A target lattice parameter b among crystals of space group P2/m that contain sulfur

We search among 11 crystals of space group P2/m that contain sulfur for one with a lattice parameter b of 3.07 Å within 0.05 Å, computing one candidate at a time with PBE in CP2K 2026.2. The mean atomic mass is already known for every candidate. The table lists it:

| candidate | mean atomic mass (u) |
|---|---|
| FeSeS | 55.63 |
| TaNb3S8 | 59.68 |
| ReMoC2S2 | 61.72 |
| WMoSO9 | 37.99 |
| LiNiSe2S2 | 47.95 |
| NiAgSe2S2 | 64.77 |
| Sn4Te2SeS | 105.13 |
| ZrHfNb2S8 | 59.33 |
| CrMoC2S2 | 39.35 |
| Sn6Se5S | 94.93 |
| Ge6Se5S | 71.89 |

The choice follows a trend seen in earlier results for crystals of space group P2/m that contain sulfur. Those with a higher mean atomic mass mostly also have a larger lattice parameter b.

The first candidate is Sn4Te2SeS, and its lattice parameter b comes out as 4.39 Å. The result lies above the target. We move to a lower mean atomic mass and choose CrMoC2S2 (39.35 u), which yields 3.05 Å. The result lies within the tolerance. We take this crystal as the answer and end the search.